Screening crystals that contain lithium for a chosen Fermi velocity

Out of 8 crystals that contain lithium, we want the one with a Fermi velocity of 7.651 ×10⁵ m/s, within 0.100 ×10⁵ m/s. Candidates are calculated in turn with MS2, using GPAW. Before these calculations, the structures had been relaxed with PBE.

Here is the mean atomic mass of every candidate, which we know beforehand.

| candidate | mean atomic mass (u) |
|---|---|
| LiIn2Ru (Heusler) | 84 |
| LiGa2Au (Heusler) | 86 |
| Li2InTl (F-43m) | 83 |
| LiIn2Ir (Heusler) | 107 |
| LiInO (P4/mmm) | 46 |
| LiHg (CsCl type) | 104 |
| LiIn2Pd (Heusler) | 86 |
| LiIn2Rh (Heusler) | 85 |

The choice follows a trend seen for crystals that contain lithium. Earlier results show that a higher mean atomic mass mostly comes with a higher Fermi velocity.

Starting with LiIn2Ir, we get 8.792 ×10⁵ m/s. Above the target, so a lower mean atomic mass is next: LiHg with 104 u. Result: 11.934 ×10⁵ m/s. LiHg went the wrong way despite its mean atomic mass. So mean atomic mass alone does not decide it, and the search goes on. Since that is too high, we choose LiInO, with a lower mean atomic mass of 46 u, and obtain 7.614 ×10⁵ m/s. That matches the target 7.651 ×10⁵ m/s within the tolerance, so this is the crystal we wanted.